Among 12 crystals that contain zinc, the search is for one with a minimum direct gap of 4.0 eV within 0.2 eV, using HSE06 calculations in VASP 6.6.1, one candidate at a time. Relaxation of the crystal structures had been done beforehand with PBE.

The table below lists the mean atomic mass, already known, for each candidate.

```
candidate           mean atomic mass (u)
ScZn2CuSe4 (I-42m)                    69
MgZnSe2 (Cmmm)                        62
ZnCdGe2O6 (R3)                        42
ZnHg2Te2Se (I-4m2)                   133
ZnPbTe2 (P-4m2)                      132
ZnGeO3 (C2/c)                         37
Mg5ZnO6 (P2/m)                        24
ZnIn6GeN8 (P3m1)                      59
ZnHgSnTe3 (P3m1)                     128
Zn5Te3Se2 (R3m)                       87
Sr2ZnWO6 (P2_1/c)                     52
MgZnO2 (P4/mmm)                       30
```

Guiding the choice is a trend seen in earlier results for crystals that contain zinc, where a higher mean atomic mass mostly goes with a smaller minimum direct gap.

A first calculation, for ZnHg2Te2Se, yields a minimum direct gap of 0.3 eV. This is too low, so a crystal with a lower mean atomic mass is next: ZnCdGe2O6, with 42 u. It gives 3.5 eV. According to a straight line through the last two points, a mean atomic mass of about 28 u should meet the target. The closest remaining choice, MgZnO2 at 30 u, gives 4.3 eV. From a linear estimate through the last two results, the target lies near a mean atomic mass of 34 u. The closest remaining candidate is ZnGeO3, at 37 u, which gives 4.0 eV. With this result, the crystal sought has been found.